The target is a volume per atom of 8.21 Å³ (within 0.02 Å³) for Li2O (antifluorite). Calculations with r2SCAN in VASP locate the required biaxial strain in the (111) plane. Runs are available at -1.2, 0, +1.2 and +2.4 % and at no intermediate values.

The first run, at 0 %, gives 7.93 Å³.

The value so far is too low. Since stretching a crystal usually gives it more volume, the next run uses +2.4 % and gives 8.20 Å³. The result agrees with the target of 8.21 Å³ within the tolerance, and the search is complete.